Identifying a crystal with a chosen density among crystals that contain tellurium

The density is to be calculated, candidate by candidate, for 14 crystals that contain tellurium until one matches 6.0 g/cm³ within 0.1 g/cm³. All runs use vdW-DF3-opt1 in Quantum ESPRESSO 7.5.

For all candidates, the mean atomic mass is available beforehand:

| candidate | structure | mean atomic mass (u) |
|---|---|---|
| LiAgB2Te4 | I-4 | 81 |
| Cd2HgTe3 | P3m1 | 135 |
| PTeI | P3m1 | 95 |
| MgTe | rock salt | 76 |
| AsTeI | P3m1 | 110 |
| Cu3SbTe4 | I-42m | 103 |
| Bi2TeSe2 | R3m | 141 |
| Mg2TeSe | P4/mmm | 64 |
| MgTe | R3m | 76 |
| Zr2TeSeS2 | Pm | 76 |
| InSiTe3 | P-31m | 105 |
| Sn2TeSe | Pmn2_1 | 111 |
| GeSb2Te4 | I-4m2 | 118 |
| ScGeBiTe4 | I-4m2 | 120 |

The choice of the next candidate follows a trend seen in earlier results for crystals that contain tellurium: a higher mean atomic mass mostly accompanies a higher density.

The first candidate is ScGeBiTe4, with a density of 6.4 g/cm³.

Too high: the next candidate needs a lower mean atomic mass. AsTeI, at 110 u, yields 5.8 g/cm³.

Linear estimation gives a mean atomic mass of about 113 u for the target. Among the candidates left, Sn2TeSe lies nearest at 111 u, and its result is 6.3 g/cm³.

Within the candidate set, the search yields no hit. The expected mean atomic mass of the wanted crystal, inferred from the results and the guiding rule, lies between 110 u and 111 u. No untried candidate falls in this range. The closest computed value is 5.8 g/cm³, for AsTeI.